Screening crystals of space group P4mm for a target elastic constant C12

We search 11 crystals of space group P4mm for one with an elastic constant C12 of 17.9 GPa (to within 2.0 GPa), calculating candidates one by one with MACE-MPA-0+D3(BJ) in MACE 0.3.16. We start from the mean nearest-neighbour distance of the candidates, as found in earlier calculations.

```
candidate    mean nearest-neighbour distance (Å)
Cu2Bi2SeSO2                               2.3558
Ca2TaGaN4                                 2.0209
CaTi3Pb2O9                                2.0109
ZnSnO2                                    2.0737
CdPb3O4                                   2.3100
ZnSn3O4                                   2.1612
CdPbO2                                    2.2692
Cu2ICl                                    2.4610
MgSn3O4                                   2.1408
HfTiPb2O6                                 2.0605
BaCaTi2O6                                 2.0475
```

In earlier results for crystals of space group P4mm, candidates with a larger mean nearest-neighbour distance were mostly those with a lower elastic constant C12. This informs which one we try next. The first result, for BaCaTi2O6, is 84.4 GPa. The result is above the target. Next is Cu2Bi2SeSO2, with a larger mean nearest-neighbour distance of 2.3558 Å, giving 76.0 GPa. To bring the value down, the search moves to a larger mean nearest-neighbour distance and takes Cu2ICl (2.4610 Å), which gives 16.9 GPa. This crystal is the one we were looking for, and the search ends here after three runs.